Selection of crystals of three elements by minimum direct gap

Among 10 crystals of three elements, one is sought whose minimum direct gap equals 3.2 eV, to within 0.2 eV. Candidates are calculated one after another with HSE06@PBE, using GPAW. The crystal structures used in these calculations had previously been relaxed with r2SCAN.

For all candidates, the mean atomic mass is available beforehand and appears in the table that follows.

```
candidate  structure  mean atomic mass (u)
Zn6Te5Se        P31m                  92.4
ZnBe2Br6        C222                  62.5
LaLuO3        P2_1/m                  72.4
Mg2SiO4        P-3m1                  20.1
CaZrO3          P4mm                  35.9
MoPb2O5         C2/m                  73.8
Zr3SiO8        P-43m                  35.8
CaMg2As2       P-3m1                  47.7
LiAlO2      I4_1/amd                  16.5
LiAsSe2           Cc                  60.0
```

The choice of candidates rests on earlier findings for crystals of three elements, according to which their mean atomic masses and minimum direct gaps mostly vary in opposite directions. The initial candidate, Zn6Te5Se, gives a value of 1.9 eV. The value lies below the target. The next candidate is therefore LaLuO3, with a lower mean atomic mass of 72.4 u, and its calculation yields 6.0 eV. Joining the last two results by a straight line indicates a mean atomic mass of roughly 86.1 u for the target. The nearest remaining candidate is MoPb2O5 (73.8 u), which gives 4.3 eV. Taken together with the guiding rule, the results place the mean atomic mass of the desired crystal between 73.8 u and 92.4 u, in keeping with the target of 3.2 eV. No candidate yet to be examined has a mean atomic mass in this range, and the search therefore concluded without a result. Of the crystals computed, MoPb2O5 came closest, with 4.3 eV.